This record asks which of 12 crystals of space group Immm has a volume per atom of 11.0 Å³, to within 0.2 Å³. The volume per atom is calculated for one candidate at a time with PBE in Quantum ESPRESSO 7.5.

Each candidate's mean atomic mass, known in advance, is as follows.

```
candidate   mean atomic mass (u)
HfGe3O8                       44
TaNb2P3                       77
CuAgAu2Sn2                   134
HfSi2SnO8                     40
Fe3Ni2                        57
Co2NiSi6                      38
WSn3O8                        56
ZrTiB4                        30
TaNb2CN2                      68
ZrTiGe2O8                     34
ZrTa2C3                       82
HfNb3O8                       49
```

Among crystals of space group Immm, a higher mean atomic mass has mostly gone with a larger volume per atom in earlier results. The search used this as a guide. HfNb3O8 is calculated first and gives 12.2 Å³. As the result exceeds the target, the next candidate has a lower mean atomic mass. Co2NiSi6 (38 u) yields 12.9 Å³. The result for Co2NiSi6 moved away from the target, against the rule of thumb, so mean atomic mass does not decide the matter on its own. The search continues. With the result too high, the next choice is ZrTiB4, which has a lower mean atomic mass (30 u). The calculation gives 9.5 Å³. Draw a straight line through the last two results. It reaches the target near a mean atomic mass of 34 u. The closest remaining candidate is ZrTiGe2O8 (34 u), and it gives 10.8 Å³. The search ends with this crystal, whose result is within the tolerance.